The problem is to find which of 10 crystals that contain sulfur has a minimum direct gap of 0.497 eV, within 0.080 eV. The minimum direct gap is calculated with r2SCAN in GPAW 26.7.0, for one candidate at a time. The geometries were not optimized anew: they had been relaxed beforehand with PBEsol. For all candidates, the mean atomic mass is known in advance. The values are as follows.

| candidate | mean atomic mass (u) |
|---|---|
| Mg2ZnS3 (P-3m1) | 35.0 |
| NaYSO (Pmm2) | 40.0 |
| Pb3SeS2 (P-3m1) | 127.4 |
| Zn6TeSe3S2 (P3m1) | 68.4 |
| RbNbS3 (Amm2) | 54.9 |
| AlAgS2 (I-42d) | 49.7 |
| CeSO (half-Heusler) | 62.7 |
| LaCuS2 (P2_1/c) | 66.6 |
| Cd2TeS (P3m1) | 96.1 |
| TiAg4Se2S2 (P-42_1m) | 77.9 |

Earlier results for crystals that contain sulfur show that those with a higher mean atomic mass mostly have a smaller minimum direct gap. This guides the choice of the next candidate.

Starting with Zn6TeSe3S2, we obtain 0.910 eV.

The value lies above the target, which points to a crystal with a higher mean atomic mass. For TiAg4Se2S2, with 77.9 u, the result is 1.758 eV.

For TiAg4Se2S2, the value moved away from the target rather than toward it. The mean atomic mass is therefore not the only factor, and the search goes on. Since the value is too high, the next candidate should have a higher mean atomic mass. We choose Pb3SeS2 (127.4 u), which gives 0.477 eV.

This crystal is therefore the one sought, and the search ends here.